### The strain along [001] under uniaxial stress at which InNi2Sb (Pmn2_1) reaches a target density of states near the Fermi level

At which strain along [001] under uniaxial stress does the density of states near the Fermi level of InNi2Sb (Pmn2_1) come to 0.45 states/eV per atom? We accept results within 0.01 states/eV per atom. The calculations use PBEsol in Quantum ESPRESSO. The runs are limited to -4.5, -3, -1.5 and 0 %.

We begin with a run at −1.5 %. It gives 0.42 states/eV per atom. The value is too low. With only one run, we do not know which direction helps. We try −3 % next and get 0.45 states/eV per atom. This is within the tolerance of the target, so the search ends.